# Matching a required mean nearest-neighbour distance within a set of crystals that contain zinc

I ask which of 11 crystals that contain zinc has a mean nearest-neighbour distance of 2.139 Å, within 0.030 Å, and calculate the mean nearest-neighbour distance one candidate at a time with PBE in the unnamed plane-wave code. The mean atomic mass is already known for every candidate and is listed below.

| candidate | mean atomic mass (u) |
|---|---|
| MgZnSeS (P3m1) | 50 |
| MgZn4SnO6 (P3m1) | 42 |
| Ca2ZnCdO4 (Cm) | 40 |
| VZn2Ge (P4/mmm) | 64 |
| MgZn2O3 (P-3m1) | 34 |
| ZnNiO2 (P1) | 39 |
| ZnCd3Hg2Se5S (P3m1) | 103 |
| ZnCdSn2PbS5 (I4mm) | 78 |
| Zn7CdS8 (P3m1) | 52 |
| ZnTe (rock salt) | 96 |
| Zn3CdSeS3 (Cm) | 60 |

I guide the selection by a trend seen in earlier results for crystals that contain zinc: a higher mean atomic mass mostly comes with a larger mean nearest-neighbour distance.

For the first candidate, VZn2Ge, the calculation gives 2.676 Å. The result exceeds the target. I therefore choose MgZn2O3, whose mean atomic mass is lower at 34 u, and obtain 2.144 Å. This crystal is the one sought, as its value is close enough to 2.139 Å to meet the tolerance.